Aim: to find the pressure at which the minimum optical phonon frequency of ZrHfO4 (P-4m2) reaches 137.6 cm⁻¹, within 2.0 cm⁻¹. Method: PET-OMAD-S calculations in UPET 0.3.1. No setting other than 0, 3, 6, 9 and 12 GPa can be used in the runs.

An initial run at 0 GPa returns 99.4 cm⁻¹.

Since the result at the extreme setting was already too low, the search continues on the one remaining side with 6 GPa, which gives 123.3 cm⁻¹.

A straight line through the last two runs reaches the target at about 9.6 GPa. The nearest available setting is 9 GPa, which gives 131.7 cm⁻¹.

On a linear estimate the target lies at about 11.1 GPa. Of the settings available, 12 GPa is nearest. It gives 138.2 cm⁻¹.

The value is within the tolerance, which ends the search after four runs.